Finding a target density within crystals of space group Pm-3n

One candidate at a time, LDA calculations in VASP 6.6.1 give the density of 12 crystals of space group Pm-3n until one reaches 6.90 g/cm³, within 0.30 g/cm³. Each candidate comes with a known mean atomic mass, as follows:

| candidate | mean atomic mass (u) |
|---|---|
| Se | 78.97 |
| Mo3Si | 78.98 |
| C | 12.01 |
| Nb3Sn | 99.36 |
| V | 50.94 |
| Pb | 207.20 |
| Sn | 118.71 |
| Be | 9.01 |
| Te | 127.60 |
| As | 74.92 |
| Os | 190.23 |
| Sb | 121.76 |

Earlier results for crystals of space group Pm-3n show that a higher mean atomic mass mostly goes with a higher density. This guides the choice.

1. A first run on Pb returns a density of 11.48 g/cm³.
2. To bring the value down, the next candidate has a lower mean atomic mass: Sb (121.76 u). It returns 7.70 g/cm³.
3. Joining the last two results by a straight line points to a mean atomic mass of roughly 103.68 u. Nb3Sn lies nearest with 99.36 u and yields 9.27 g/cm³.
4. Against the tendency, Nb3Sn landed further from the target. Clearly mean atomic mass alone does not decide. To bring the value down, the next candidate has a lower mean atomic mass: As (74.92 u). It returns 6.72 g/cm³.

With this result, the crystal sought is identified.